At what biaxial strain in the (001) plane does the volume per atom of SiGe3 (C2/m) come to 22.1 Å³, within 0.1 Å³? Calculations with PBE in VASP provide the answer. I could run the calculations only at the following settings: -3, -2, -1 and 0 %.

At 0 %, the first calculation yielded 23.1 Å³.

The last result was too high, and because stretching a crystal usually gives it more volume, the following run used -1 %. It returned 22.7 Å³.

Since the value moved toward the target but fell short, I went further, to -2 %, and obtained 22.4 Å³.

A linear estimate from the last two results puts the target near -3.0 %. I used the closest available setting, -3 %, which gave 22.1 Å³.

This falls within the tolerance, and the search was complete.

The complete sequence of runs is given below.

```
strain (%)  volume per atom (Å³)
0                           23.1
-1                          22.7
-2                          22.4
-3                          22.1
```